# Target change in volume per atom: a search through niobium-doped crystals that contain aluminium

Among 8 niobium-doped crystals that contain aluminium, one with a change in volume per atom of 0.12 % is sought. The tolerance is 0.02 %. Calculations use HSE06 in the unnamed plane-wave code and cover one candidate per run. For each candidate, the distance to the site's neighbours was calculated earlier. The table below collects these values.

```
candidate,crystal structure,defect,mean distance to neighbours (Å)
TiAl3,Cu3Au type,"Nb-doped, cell of 32 atoms",2.8152
TaAl4Ir5,P4/mmm,"Nb-doped, cell of 40 atoms",2.8629
Al2O3,R-3c,"Nb-doped, cell of 70 atoms",2.0904
Al,Immm,"Nb-doped, cell of 48 atoms",2.8097
AlAs,zinc blende,"Nb-doped, cell of 54 atoms",2.5526
TiAlCu2,Heusler,"Nb-doped, cell of 32 atoms",2.6522
Ti3AlC,Pm-3m,"Nb-doped, cell of 40 atoms",2.1484
Ti2AlN,P6_3/mmc,"Nb-doped, cell of 32 atoms",2.1451
```

Earlier results for niobium-doped crystals that contain aluminium show a trend. Those with a larger distance to the site's neighbours mostly have a smaller change in volume per atom. This guides the choice of candidates. The first calculation is for Nb-doped Ti3AlC. The result is 0.39 %. Too high. The next pick is Nb-doped AlAs, whose distance to the site's neighbours is larger, at 2.5526 Å. It gives 0.68 %. Nb-doped AlAs did not bring the result closer. The distance to the site's neighbours is only a rough guide. Since the value is too high, Nb-doped TaAl4Ir5 follows. Its distance to the site's neighbours of 2.8629 Å is larger. The calculation gives 0.00 %. Linear estimate: distance to the site's neighbours of about 2.8081 Å. Nearest remaining candidate: Nb-doped Al, at 2.8097 Å. Result: 0.12 %. The tolerance is met. This crystal is the result of the search.